Screening of films with (010) faces for a chosen ionisation energy

Which of 14 films with (010) faces has an ionisation energy of 4.857 eV, within 0.090 eV? To answer this, the ionisation energy was calculated for one candidate at a time with PBEsol in GPAW. Earlier calculations provide the band gap of each candidate, as given in the table below.

| candidate | crystal structure | film | band gap (eV) |
|---|---|---|---|
| Pb3C3S2O7(010) | – | 8 Å, S at the surface | 2.193 |
| YTlBr4(010) | Cmmm | 20.9 Å | 2.793 |
| Ga3In2SbAs4(010) | Cm | 4.2 Å | 1.418 |
| Li2Ga2Se3S(010) | Cm | 3.9 Å | 2.759 |
| Ge2BiSbTe5(010) | Cm | 6.0 Å | 0.631 |
| In6Sb2AsP3(010) | Cm | 13.0 Å | 0.650 |
| GaCuSeS(010) | Cc | 7.7 Å | 1.236 |
| GeSnO4(010) | P2_1/c | 7.4 Å | 1.073 |
| InTe(010) | C2/m | 4.4 Å | 0.756 |
| NbVO5(010) | Cm | 5.6 Å | 1.773 |
| Sn2Sb2Te4Se(010) | Cm | 12.2 Å | 0.308 |
| MgZn2CdO4(010) | – | 11 Å, Cd at the surface | 0.646 |
| CsGaSe3(010) | P2_1/c | 19.2 Å | 1.754 |
| Al4SbAs2P(010) | Cm | 10.2 Å | 0.602 |

The choice of candidates was guided by earlier results for films with (010) faces, in which those with a larger band gap mostly show a higher ionisation energy.

First in line is Ge2BiSbTe5(010), yielding 4.508 eV. Since the value is below the target, the next choice is GeSnO4(010), whose band gap is larger at 1.073 eV. The result is 7.461 eV. Joining the last two results by a straight line gives an estimated band gap of about 0.683 eV, and In6Sb2AsP3(010), with 0.650 eV, is the closest candidate left. Its result is 4.823 eV. Because this result lies within the tolerance, this crystal is the one sought, identified after three runs.